## Selecting among crystals that contain arsenic by band gap

The aim is to find, among 14 crystals that contain arsenic, one whose band gap equals 0.916 eV within 0.050 eV. Candidates are calculated one at a time with PBE+D3, using CP2K 2026.2. The calculations start from structures previously relaxed with PBEsol.

Below, each candidate is listed with its known mean atomic mass.

```
candidate,mean atomic mass (u)
MgGeAsP (R3m),50.7
AlInAsP (P3m1),61.9
Rb2CuAsCl6 (P-3m1),52.2
AlGa3SbAs3 (P3m1),72.8
AlGaIn2As4 (Cm),78.3
AlGaInAs3 (Imm2),72.7
GaIn4As2P3 (R3m),77.2
In5As2P3 (I-4m2),81.7
Al4Ga3InAs2P6 (Pm),48.0
Al2Ga2AsP3 (Pm),45.2
Ga5As2P3 (I-4m2),59.1
AlGa2As3 (P3m1),65.2
InAs (zinc blende),94.9
Ga4InSb3As2 (R3m),90.9
```

Among crystals that contain arsenic, a higher mean atomic mass mostly goes with a smaller band gap, according to earlier results. The search uses this trend.

1. The calculation begins with AlGaInAs3 and yields 0.484 eV.
2. Being below the target, the result calls for a lower mean atomic mass. The next candidate, AlInAsP at 61.9 u, gives 0.854 eV.
3. Linear estimation from the last two results points to a mean atomic mass of about 60.1 u. We take Ga5As2P3, whose mean atomic mass of 59.1 u is the closest available, and obtain 1.196 eV.

The results indicate that the wanted crystal should have a mean atomic mass between 59.1 u and 61.9 u, in line with the rule used to select candidates. None of the candidates not yet computed lies in this range. The closest value obtained was 0.854 eV, for AlInAsP, with 0.916 eV as the target. The search comprised three runs in total.